Which biaxial strain in the (001) plane gives the target volume per atom in FeNiPdPt (P4/mmm)

Runs in LAMMPS with EAM are used to find the biaxial strain in the (001) plane at which the volume per atom of FeNiPdPt (P4/mmm) comes to 12.971 Å³, to within 0.010 Å³. The available settings are -2.4, -1.2, 0, +1.2 and +2.4 %, and no others.

The first run, at 0 %, gives 13.035 Å³. So far the result is too high. It is known that stretching a crystal usually gives it more volume. The search therefore moves to -2.4 %, which gives 12.880 Å³. Drawing a straight line through the last two results puts the target near -1.0 %. At -1.2 %, the nearest available, the value is 12.965 Å³. That is within the tolerance, so the search ends here.